Determination of the biaxial strain in the (11-20) plane that yields a prescribed static permittivity in Al2O3 (R-3c)

A sequence of runs with r2SCAN in the unnamed plane-wave code is carried out to identify the biaxial strain in the (11-20) plane at which the static permittivity of Al2O3 (R-3c) equals 9.96 within 0.04. The settings considered here are restricted to -0.75, 0, +0.75 and +1.5 %.

The search is begun at -0.75 %, where 9.71 is found. The first calculation used the setting at one end of the range and gave a value below the target. The search was accordingly restricted to the remaining side, where 0 % yielded 9.94. The result is therefore sufficiently close to the target of 9.96, and no further runs were needed.